At which share of S replaced by Te does the mean nearest-neighbour distance of GeS (rock salt) reach 2.7994 Å, within 0.0100 Å? We answer this with PET-MAD-S 1.6 calculations in UPET. Runs can be carried out only at 0, 25, 50, 75 and 100 %, with no intermediate settings.

Starting from 0 %, the calculation gives 2.7094 Å.

The opening run at the edge of the range produced a value that is too low. With one side excluded, the search continues at 50 %, which yields 2.8642 Å.

Drawing a straight line through the last two results points to about 29 %. The run at 25 %, closest to this, gives 2.7971 Å.

The search is complete after three runs, since this value matches the target within the tolerance.

The table below summarizes every run in chronological order.

| share replaced (%) | mean nearest-neighbour distance (Å) |
|---|---|
| 0 | 2.7094 |
| 50 | 2.8642 |
| 25 | 2.7971 |